At which share of Ge replaced by Si does the band gap of Ge (P4_32_12) reach 1.32 eV, within 0.02 eV? We answer this with HSE06@PBE calculations in GPAW. All calculations start from structures relaxed beforehand with r2SCAN. The available runs cover 0, 33.3, 50, 75 and 100 %, and no other settings.

Our first run is at 33.3 %. The result is 1.28 eV.

Too low so far. Since one run says nothing about the direction, we add a run at 50 %. It gives 1.37 eV. So 33.3 % and 50 % bracket the target of 1.32 eV, yet neither result is close enough. The nearer one is 33.3 %, giving 1.28 eV. If we draw a straight line between the two results, it reaches the target at roughly 41 %.